The question is which biaxial strain in the (11-20) plane brings the in-plane stress of Mg3ZnO4 (P3m1) to 5.5 GPa, within 0.5 GPa. It is answered with PET-OMAD-S in UPET. Values are available at -3, -1.5, +1.5 and +3 %. Other settings have no entries.

First run: at +1.5 %, 2.6 GPa. The value so far is too low. Since more stretching needs more tensile stress, the next run uses +3 %. It gives 5.5 GPa. The target is met within the tolerance. The search ends after two runs.